Target: a formation energy of -1.393 eV/atom within 0.100 eV/atom, among 13 crystals of space group Cm. Each candidate is calculated in turn with PBE in SIESTA 5.4.2.

The table lists the volume per atom of each candidate, as obtained in earlier calculations.

<table>
<tr><th>candidate</th><th>volume per atom (Å³)</th></tr>
<tr><td>ZrSi5Ge4C2</td><td>18.8</td></tr>
<tr><td>TaWSi2Ge2</td><td>15.2</td></tr>
<tr><td>ScGaInN3</td><td>14.2</td></tr>
<tr><td>ScInO3</td><td>13.1</td></tr>
<tr><td>InB2PN2</td><td>15.8</td></tr>
<tr><td>CdRh2Ge2Pb</td><td>18.9</td></tr>
<tr><td>Zr4Se3S5</td><td>24.7</td></tr>
<tr><td>CoNi6PdSi4Ge4</td><td>13.3</td></tr>
<tr><td>Y3AlGa2N6</td><td>14.7</td></tr>
<tr><td>LaLu5Sc2O12</td><td>13.7</td></tr>
<tr><td>Lu2AlGaO6</td><td>13.1</td></tr>
<tr><td>Hf2Nb3CN4</td><td>11.5</td></tr>
<tr><td>AlGaInAs3</td><td>25.7</td></tr>
</table>

The choice is guided by earlier results for crystals of space group Cm: where the volume per atom is larger, the formation energy is mostly higher as well.

1. The search starts with InB2PN2, whose formation energy comes out as -0.226 eV/atom.
2. Too high. Next is Hf2Nb3CN4, whose volume per atom is smaller at 11.5 Å³, giving -1.368 eV/atom.

This crystal meets the target -1.393 eV/atom within the tolerance and ends the search after two runs.